# Choosing the share of Ni replaced by Pd for a desired band gap in Cs2Ni3Se4 (Fmmm)

Using PBE as run in VASP, calculations are performed for Cs2Ni3Se4 (Fmmm) at several values of the share of Ni replaced by Pd until its band gap lies within 0.050 eV of 0.927 eV. The calculations are possible at the settings 0, 33.3, 66.7 and 100 % and at no others.

As a starting point, a run at 66.7 % yields 0.761 eV.
The result so far is too low, but with only one point the direction of change is not yet known. A second run at 0 % gives 0.567 eV.
This moved away from the target, and the search therefore turns to the other side, to 100 %, where the result is 1.035 eV.
The closest result is that of 100 %, with 1.035 eV. It belongs to one of the two neighbouring settings 66.7 % and 100 %, whose results enclose the target of 0.927 eV without either falling within the tolerance. A straight line between them reaches the target at about 87 %.

The runs discussed so far are summarised in the table below, which keeps the order in which they were performed.

```
share replaced (%)  band gap (eV)
66.7                        0.761
0                           0.567
100                         1.035
```